Among 9 crystals of three elements, which one has a minimum optical phonon frequency equal to 33 cm⁻¹, to within 4 cm⁻¹? We answer this by calculating the minimum optical phonon frequency of candidates in turn, using PET-MAD-S 1.6 in UPET 0.3.1. We begin with the bulk modulus of each candidate, known from previous calculations and set out below.

| candidate | bulk modulus (GPa) |
|---|---|
| Zr4Hf3N7 (C2/m) | 215 |
| Lu2ScCd9 (P-3m1) | 61 |
| AlMo6Sn (Pm-3) | 192 |
| In2SbAs (R3m) | 48 |
| KClF2 (R-3m) | 28 |
| NaAg4I5 (C2/m) | 30 |
| TiMoN2 (Imm2) | 255 |
| ThGeSe (I4/mmm) | 90 |
| TaW2Mo (Pmmm) | 203 |

Earlier results for crystals of three elements show that those with a higher bulk modulus mostly have a higher minimum optical phonon frequency. We use this to guide the choice. Starting with TaW2Mo, the calculation gives 121 cm⁻¹. Too high, so a lower bulk modulus is wanted. We take ThGeSe (90 GPa), which yields 68 cm⁻¹. The result is above the target. The next candidate should have a lower bulk modulus, and In2SbAs, at 48 GPa, gives 39 cm⁻¹. A straight line through the last two results puts the target at a bulk modulus of about 39 GPa. Of the candidates left, NaAg4I5 (30 GPa) comes nearest, and it gives 31 cm⁻¹. This is the crystal that meets the target of 33 cm⁻¹, and we stop after four runs.